# Screening of crystals that contain zirconium for a target minimum direct gap

Calculations with rev-vdW-DF2 in VASP 6.6.1 are used to find, among 9 crystals that contain zirconium, one with a minimum direct gap of 3.552 eV within 0.090 eV. Each calculation treats a single candidate. The following table lists the candidates together with their formation energy, taken from earlier calculations.

```
candidate     structure  formation energy (eV/atom)
ZrBr4              P2/c                       -1.68
ZrHfS4            P-3m1                       -1.72
ZrHfSe4           P-3m1                       -1.36
ZrPtSe4          P2_1/m                       -0.84
ZrSnS4            P-3m1                       -1.11
ZrTiSn2Se4S4       P3m1                       -0.91
ZrCl4              P2/c                       -1.98
Zr2Se3S            P3m1                       -1.45
ZrI4               P2/c                       -1.28
```

For crystals that contain zirconium, previous calculations indicate that the minimum direct gap is mostly smaller where the formation energy is higher. The candidates are selected on this basis.

The first candidate is ZrHfSe4, whose minimum direct gap comes out as 1.032 eV. The result falls short of the target. The next candidate is therefore ZrCl4, whose formation energy is lower at -1.98 eV/atom. Its result is 3.504 eV. The crystal sought has thereby been found, after two runs in total.